Using PBEsol in VASP, I looked for the strain along [100] under uniaxial stress that brings the mean nearest-neighbour distance of Nb2VMoO8 (Pm) to 1.9690 Å, to within 0.0005 Å. I should say that runs are possible at -2, -1, 0, +1 and +2 % and at nothing in between.

The first run was at 0 %, with a result of 1.9657 Å. The value so far is too low. Since stretching a crystal usually moves its atoms apart, the next setting belongs on the side that corrects this, so I tried +1 %, which gives 1.9680 Å. Since the last step helped but didn't go far enough, I continued to +2 %. The result was 1.9706 Å. So no available setting works here. The results for the neighbouring settings +1 % and +2 % bracket 1.9690 Å, but both miss the tolerance. +1 % is the closer one, giving 1.9680 Å. If we join the two results with a straight line, it reaches 1.9690 Å at about +1.4 %.